The Fermi velocity of Pt3Sn (Cu3Au type) is to reach 3.35 ×10⁵ m/s, within 0.01 ×10⁵ m/s, by choice of the pressure. Runs use r2SCAN in GPAW. Calculations can be run at 0, 2.5, 5 and 7.5 GPa only.

Starting at 0 GPa gives 3.21 ×10⁵ m/s. The result of the first run, made at an end of the range, is too low. Only settings on one side are left, and 2.5 GPa comes next, giving 3.26 ×10⁵ m/s.

A linear estimate through the last two results gives about 7.0 GPa. Nearest available is 7.5 GPa: 3.34 ×10⁵ m/s. That is close enough to the target, so the search stops here.